The aim here is to find the strain along [0001] under uniaxial stress at which SiO2 (P3_121) has a uniaxial stress of 0.98 GPa, within 0.20 GPa, using BKS calculations in LAMMPS 22 Jul 2025. The permitted settings are fixed at -2, -1, +1 and +2 %, and no other values can be requested.

The search begins with a run at +2 %. The result is 1.99 GPa. At this point the result is too high. It is known that more stretching needs more tensile stress, so the search moves to -1 %, obtaining -1.05 GPa. A linear estimate from the last two results puts the target at roughly +1.0 %, so the next run is at +1 %. It gives 1.01 GPa. This meets the target of 0.98 GPa within the tolerance, which concludes the search.